The target is a density of states near the Fermi level of 0.48 states/eV per atom, within 0.01 states/eV per atom. There are 8 crystals of space group R3m to choose from. Each is calculated in turn with vdW-DF-cx in SIESTA 5.4.2. The crystal structures were relaxed beforehand with another method, PBE.

All candidates have a known mean atomic mass. The table gives these values.

| candidate | mean atomic mass (u) |
|---|---|
| HfMoCN | 75.1 |
| MgGeSbP | 62.4 |
| ZrTiCS | 45.8 |
| HfWCN | 97.1 |
| Mn2NiAuSb2 | 101.5 |
| HfCrCN | 64.1 |
| HfNbCN | 74.4 |
| Co2Cu2Ag | 70.6 |

We choose candidates using a trend in earlier results for crystals of space group R3m. In these, the density of states near the Fermi level is mostly lower when the mean atomic mass is higher.

Mn2NiAuSb2 is the first candidate. It gives 0.23 states/eV per atom. The value falls short of the target. HfNbCN, whose mean atomic mass is lower at 74.4 u, is calculated next. It gives 0.34 states/eV per atom. The result is below the target. The next choice is HfCrCN, with a lower mean atomic mass of 64.1 u. It gives 0.48 states/eV per atom. This matches the target of 0.48 states/eV per atom. The search stops with this crystal.